# LaYAl2O6 (R32): finding the biaxial strain in the (0001) plane that gives the wanted mean nearest-neighbour distance

Question: at which biaxial strain in the (0001) plane does the mean nearest-neighbour distance of LaYAl2O6 (R32) reach 1.9752 Å, within 0.0010 Å? Calculations with PBE in VASP are used to find out. Calculations are limited to -2.4, -1.6, -0.8 and 0 %.

The first setting tried is 0 %, which gives 2.0028 Å.

Current value too high. As stretching a crystal usually moves its atoms apart, -1.6 % is the setting to try now. It gives 1.9843 Å.

Drawing a straight line through the two latest results points to roughly -2.39 %. At -2.4 %, the nearest setting, the value is 1.9753 Å.

This meets the target of 1.9752 Å. Search ends.

All runs described above are listed below in the order they were made.

| strain (%) | mean nearest-neighbour distance (Å) |
|---|---|
| 0 | 2.0028 |
| -1.6 | 1.9843 |
| -2.4 | 1.9753 |